The task is to find the pressure that brings the product of resistivity and mean free path of AlNi (CsCl type) to 7.154 ×10⁻¹⁶ Ω m², within 0.010 ×10⁻¹⁶ Ω m². Each run is a calculation with r2SCAN in the unnamed plane-wave code. The allowed settings are 0, 3, 6, 9 and 12 GPa, and no others.

Step 1: run at 9 GPa. The value is 7.127 ×10⁻¹⁶ Ω m².

That is too low. A single point does not show the trend. A run at 12 GPa gives 7.082 ×10⁻¹⁶ Ω m².

We draw a straight line through the last two results. It meets the target near 7.2 GPa. We run at 6 GPa, the closest setting, and get 7.175 ×10⁻¹⁶ Ω m².

No available setting meets the tolerance. The target 7.154 ×10⁻¹⁶ Ω m² falls between the results for 6 GPa and 9 GPa, which are neighbours. We report 6 GPa as the closest, giving 7.175 ×10⁻¹⁶ Ω m². Linear interpolation puts the target near 7.3 GPa.